In this exercise we ask at which biaxial strain in the (110) plane the maximum zone-centre phonon frequency without LO shift of AlP (zinc blende) reaches 451.1 cm⁻¹, within 1.0 cm⁻¹. We answer the question with PBEsol calculations in GPAW. Only -3, -2, -1 and 0 % are available as settings for the runs, and any answer must be chosen from among them.

A first run at 0 % gives a value of 434.7 cm⁻¹. Run one took an extreme setting and fell short. Settings on one side are all that is left. Trying -2 % gives 451.5 cm⁻¹. This result is within the tolerance, which completes the search. Interpolated between the runs, the setting for exactly 451.1 cm⁻¹ comes out at around -1.95 %.